### Matching a wanted elastic constant C11 within a set of crystals that contain magnesium

Which of 8 crystals that contain magnesium has an elastic constant C11 of 64 GPa, within 5 GPa? The elastic constant C11 is calculated for one candidate at a time with PBEsol+D3(BJ) in SIESTA. Previous calculations give the following mean nearest-neighbour distances for the candidates.

```
candidate           mean nearest-neighbour distance (Å)
MgGeN2 (P3m1)                                    1.8815
MgCdTe2 (P-4m2)                                  2.7738
MgSe (zinc blende)                               2.5626
Mg4CdSe3S2 (I-4m2)                               2.5061
MgCd4Se5 (I-4m2)                                 2.6073
MgHg3Se2S2 (R3m)                                 2.5464
MgS (rock salt)                                  2.5719
MgCdSe2 (P-4m2)                                  2.5793
```

Among crystals that contain magnesium, a larger mean nearest-neighbour distance has in earlier results mostly gone together with a lower elastic constant C11. The search makes use of this tendency. Calculation begins with MgGeN2, which gives 246 GPa. The last value being too high, MgCdSe2 follows, with a larger mean nearest-neighbour distance of 2.5793 Å. It returns 77 GPa. On a linear estimate from the last two results, a mean nearest-neighbour distance of roughly 2.6330 Å is required. The nearest remaining candidate is MgCd4Se5, at 2.6073 Å, which yields 79 GPa. Against expectation, MgCd4Se5 gives a value further from the target. Mean nearest-neighbour distance evidently does not decide the outcome alone, and the search proceeds. Being too high, the last result points to a larger mean nearest-neighbour distance. MgCdTe2, with 2.7738 Å, is calculated next and gives 61 GPa. With this result inside the tolerance, the crystal is identified and the search stops.